At which pressure does LiF (rock salt) have a density of 2.79 g/cm³, within 0.02 g/cm³? To find out, we run WC calculations in GPAW at several settings. Here the available settings are 0, 3, 6 and 12 GPa, and results exist for no others.

We begin at 12 GPa and obtain 2.95 g/cm³. The result up to now is too high. It is known that pressure raises the density, so the setting should be changed in that sense, and we therefore try 3 GPa, obtaining 2.71 g/cm³. The linear estimate from the last two runs is about 6.0 GPa, so the next run is at the nearest available setting, 6 GPa. It gives 2.80 g/cm³. With this result inside the tolerance, the search is finished.